The question to be answered is which of 14 crystals of space group R-3m has a minimum direct gap of 3.25 eV, within 0.20 eV. The minimum direct gap is calculated for one candidate at a time with PBEsol in Quantum ESPRESSO 7.5. The formation energy of each candidate is known from earlier calculations and is listed in the table below.

```
candidate   formation energy (eV/atom)
SrLi4P2                          -0.85
BaSrBr2F2                        -2.90
NaLiSb2F12                       -2.49
MgO2                             -1.69
SrMgF4                           -3.61
AlGa4N5                          -0.43
Y2In5N7                          -0.45
ScAgS2                           -1.22
AlInCu2O4                        -1.55
Cs2LiInCl6                       -1.74
SrCa3O4                          -2.99
Sc2AlInN4                        -1.28
K4CdSb2                          -0.40
Ba2AuClO2                        -2.10
```

For crystals of space group R-3m, earlier results indicate that the minimum direct gap is mostly smaller where the formation energy is higher. This trend is used in choosing the next candidate. MgO2 is calculated first. The result is 2.41 eV. The value lies below the target. A candidate with a lower formation energy is therefore needed, and Ba2AuClO2, with -2.10 eV/atom, is calculated, giving 2.28 eV. For Ba2AuClO2, the value departs from the target instead of approaching it, which shows that the formation energy is not the only factor. The search goes on. A value below the target calls for a crystal with a lower formation energy. The choice falls on BaSrBr2F2 (-2.90 eV/atom), which yields 3.06 eV. This crystal is therefore the one sought, and the search is ended.